# Search over the pressure for a target mean nearest-neighbour distance in AlRuBi2O6 (Fm-3m)

Calculations with PBEsol (VASP) are used to find the pressure that brings the mean nearest-neighbour distance of AlRuBi2O6 (Fm-3m) to 2.039 Å, within 0.001 Å. Calculations are available only at the following settings: 0, 2, 4, 6 and 8 GPa.

At 2 GPa, the initial calculation yields 2.045 Å. The result so far is too high. Given that pressure usually brings the atoms closer together, 4 GPa is chosen next and yields 2.038 Å. This agrees with the target within the tolerance. The search ends after two runs. Interpolating between the calculated points, 2.039 Å is reached at about 3.71 GPa.